Searching films that contain lead for a given band gap

This section looks for one among 10 films that contain lead with a band gap of 2.31 eV, within 0.10 eV. Candidates are calculated one at a time with r2SCAN in the unnamed code.

Below, the mean nearest-neighbour distance of each candidate is given. All values stem from earlier calculations.

| candidate | crystal structure | film | mean nearest-neighbour distance (Å) |
|---|---|---|---|
| CdPbAsP(010) | Cc | 4.3 Å | 2.55 |
| CdPb4Te5(110) | I4/m | 14.2 Å | 3.00 |
| Si3Ge6SnPb2(10-10) | P31m | 12.4 Å | 2.49 |
| Pb5Te3Se2(11-20) | R-3m | 4.5 Å | 2.93 |
| PbSO3(010) | P2_1/m | 10.6 Å | 1.72 |
| Ba2SnPbO6(100) | I4/m | 8.9 Å | 2.15 |
| WPbO4(001) | I4_1/a | 11.9 Å | 1.91 |
| MgPb(10-10) | R-3m | 9.3 Å | 2.99 |
| Ti3Pb2O8(110) | C2/m | 16.0 Å | 1.96 |
| Si3Sn2Pb3(11-20) | P3m1 | 6.6 Å | 2.67 |

Earlier work on films that contain lead gives a rule. A larger mean nearest-neighbour distance mostly means a smaller band gap. The search follows this rule.

The first calculation is for MgPb(10-10). Its band gap is 0.00 eV. This lies below the target. A crystal with a smaller mean nearest-neighbour distance is tried next: Ba2SnPbO6(100), at 2.15 Å. The result is 0.86 eV. The result is too low. The next candidate is PbSO3(010), with a smaller mean nearest-neighbour distance of 1.72 Å. It gives 3.49 eV. A straight line through the last two results puts the target at a mean nearest-neighbour distance of about 1.91 Å. Of the candidates left, WPbO4(001) comes nearest, at 1.91 Å. It gives 3.57 eV. For WPbO4(001), the value moved away from the target, against the rule. The mean nearest-neighbour distance alone does not decide the result. The search continues. Since the result was too high, the next candidate needed a larger mean nearest-neighbour distance. I chose Ti3Pb2O8(110), with 1.96 Å, and got 2.37 eV. The value is close enough to 2.31 eV. This crystal is therefore the answer.